Calculations with PET-OMat-S in UPET 0.3.1 determine the maximum zone-centre phonon frequency without LO shift of 14 crystals of three elements, one at a time, until one comes to 173 cm⁻¹, within 30 cm⁻¹. For each candidate, the mean nearest-neighbour distance is known from earlier calculations:

```
candidate,mean nearest-neighbour distance (Å)
GaIn3P4 (R3m),2.5025
NbWC (P3m1),2.1515
WSiGe (Fdd2),2.6298
Zn3Pt3Bi2 (Pmm2),2.6715
SiGe2C3 (Cm),1.7918
CoRhRu2 (Pmm2),2.6011
Ti2VSi (P4/mmm),2.6930
Co2IrRu (P4/mmm),2.5850
Si2Ge7Sn (R3m),2.4775
Hf4ZnAu (C2/m),2.9398
YAlPt (P-62m),2.7799
Si4PbC5 (R3m),1.9141
MnRuP2 (P2_1/m),2.2951
La2FeO4 (I4/mmm),2.1474
```

Earlier results for crystals of three elements show that those with a larger mean nearest-neighbour distance mostly have a lower maximum zone-centre phonon frequency without LO shift. This trend guided the choice of candidates.

1. La2FeO4 comes first and gives a maximum zone-centre phonon frequency without LO shift of 673 cm⁻¹.
2. Too high, so the search moves to a larger mean nearest-neighbour distance. CoRhRu2, with 2.6011 Å, gives 253 cm⁻¹.
3. By a straight line through the two latest results, the target lies near a mean nearest-neighbour distance of 2.6875 Å. The nearest remaining candidate is Ti2VSi, with 2.6930 Å, which gives 343 cm⁻¹.
4. Ti2VSi goes against the rule of thumb and moves away from the target. Other factors than the mean nearest-neighbour distance play a part, and the search goes on. Since the value is above the target, YAlPt is chosen for its larger mean nearest-neighbour distance of 2.7799 Å. Its result is 287 cm⁻¹.
5. Since the value is above the target, Hf4ZnAu is chosen for its larger mean nearest-neighbour distance of 2.9398 Å. Its result is 168 cm⁻¹.

The search ends with this crystal, which meets the target of 173 cm⁻¹ after five runs.